On the pressure at which MnTe (I-4m2) attains a set mean nearest-neighbour distance

The pressure is to be found at which MnTe (I-4m2) has a mean nearest-neighbour distance of 2.5695 Å, within 0.0050 Å. Calculations are done with PBEsol in Quantum ESPRESSO 7.5. No settings other than 0, 1.5, 3 and 6 GPa are available for runs.

The first run is made at 0 GPa. Result: 2.6697 Å.

The value so far is too high. Since pressure usually brings the atoms closer together, 1.5 GPa was run next. It gave 2.6397 Å.

A linear estimate from the last two runs puts the target near 5.0 GPa. The closest setting available is 6 GPa, which gives 2.5695 Å.

This is close enough to the target. The search was completed in three runs.